### Matching a required change in volume per atom within point defects in crystals that contain tellurium

Which of 15 point defects in crystals that contain tellurium has a change in volume per atom of 1.176 %, within 0.200 %? The change in volume per atom is calculated with r2SCAN+D4 in the unnamed plane-wave code, one candidate at a time. Earlier calculations have given the distance to the site's neighbours for every candidate. These values are collected below.

```
candidate    crystal structure                                                                defect  mean distance to neighbours (Å)
Ga2Te5                    I4/m                                                                25% Zn                             2.66
Cs2TeCl6                 Fm-3m                                            In-doped, cell of 36 atoms                             2.53
MgZn4Te2Se3                 Cm                                                              11.1% As                             2.39
Sr5TeSe4                  I4/m                                            As-doped, cell of 40 atoms                             3.19
Sb2TeSe                   P3m1                                            Cl-doped, cell of 48 atoms                             2.95
GaInCuAgTe4                I-4                                                                20% Hg                             2.80
In4TeSeS2                 P3m1  Bi-doped, −1.5% biaxial strain in the (0001) plane, cell of 32 atoms                             2.89
ZnBeTe2                  I-42d                                            Ga-doped, cell of 32 atoms                             2.75
Ga2TeSe2                I4_1md                                            As-doped, cell of 30 atoms                             2.44
Zn5CdTe3Se3               P3m1                                            Cl-doped, cell of 36 atoms                             2.66
Zn7TeSe2S4                 R3m                                            Bi-doped, cell of 42 atoms                             2.86
GaCuTe2                  I-42d                                            Cd-doped, cell of 40 atoms                             2.78
ZnTe               zinc blende                                                              12.5% Ga                             2.74
ZnAg2SiTe4                 I-4                                            Ga-doped, cell of 40 atoms                             2.62
HgZnTe2                    R3m                                            Au-doped, cell of 28 atoms                             2.73
```

Earlier results for point defects in crystals that contain tellurium show that a larger distance to the site's neighbours mostly goes with a larger change in volume per atom. This is used to guide the choice of candidates.

The first crystal calculated is Au-doped HgZnTe2, with a change in volume per atom of -0.052 %. The value falls short of the target. Next, Bi-doped In4TeSeS2 is chosen for its larger distance to the site's neighbours (2.89 Å), and 0.695 % is obtained. A straight line through the last two results puts the target at a distance to the site's neighbours of about 2.99 Å. Of the remaining candidates, Cl-doped Sb2TeSe comes nearest (2.95 Å) and gives 1.225 %. This is the crystal that was sought, and the search ends after three runs.